The biaxial strain in the (100) plane at which HfTi3O8 (C2/m) attains a specified mean nearest-neighbour distance

The mean nearest-neighbour distance of HfTi3O8 (C2/m) is to be brought to 1.997 Å, within 0.001 Å, by adjusting the biaxial strain in the (100) plane. All runs use MACE-MPA-0+D3(BJ) in MACE 0.3.16. Results can be obtained at 0, +1.5, +3 and +4.5 %. Intermediate or additional settings are not available.

The search begins at 0 %, which gives 1.968 Å. At this stage the result is too low. It is known that stretching a crystal usually moves its atoms apart. The search therefore moves to +3 %, where the value is 1.991 Å. The change was in the right direction but insufficient. Continuing to +4.5 % yields 1.997 Å. The target is thereby reached within the tolerance, which ends the search after a total of three runs.